For Si3N4 (P6_3/m), the band gap depends on the biaxial strain in the (11-20) plane. The search seeks a band gap of 3.606 eV, within 0.030 eV. The calculations use VASP 6.6.1 with PBEsol. Runs can be made at 0, +1, +2 and +3 % only.

The search starts at 0 %. This gives 4.174 eV. A result that is too high at an extreme setting leaves settings on one side only. The search therefore continued with +1 %. This run gave 3.980 eV.

A linear estimate from the last two runs puts the target near +2.9 %. The closest setting is +3 %, which gives 3.589 eV. The result lies within the tolerance. No further runs were needed.

All runs are given in the following table. They appear in the order in which they were made.

| strain (%) | band gap (eV) |
|---|---|
| 0 | 4.174 |
| 1 | 3.980 |
| 3 | 3.589 |